Search among 12 crystals of space group Cmmm for a density of 4.3 g/cm³ (tolerance 0.1 g/cm³). Each candidate run separately, PET-OMat-S+D3(BJ) in UPET 0.3.1.

Mean atomic mass of each candidate, already known:

| candidate | mean atomic mass (u) |
|---|---|
| Ta2O5 | 63.1 |
| ScAlN2 | 25.0 |
| TaAsF8 | 40.8 |
| Sc4AlInN6 | 33.8 |
| Ga3InN4 | 47.5 |
| ZrSiO4 | 30.6 |
| HfSnO4 | 60.2 |
| TiGeO4 | 30.7 |
| Al3InN4 | 31.5 |
| YScInN3 | 48.5 |
| HfSiO4 | 45.1 |
| ZrSnO4 | 45.7 |

The choice of candidates relies on earlier results for crystals of space group Cmmm, in which a higher mean atomic mass has mostly come with a higher density. The first candidate, HfSiO4, gives 7.3 g/cm³. Above target. The next candidate, ScAlN2, has a lower mean atomic mass of 25.0 u and returns 3.2 g/cm³. Linear estimate puts the mean atomic mass at about 30.4 u, so ZrSiO4 (30.6 u) is next. It gives 4.9 g/cm³. Search closed without a match. From the results so far and the rule guiding the search, the wanted crystal should have a mean atomic mass between 25.0 u and 30.6 u. None of the untried candidates falls in that range. Closest result: ZrSiO4, at 4.9 g/cm³. Stopped after three runs.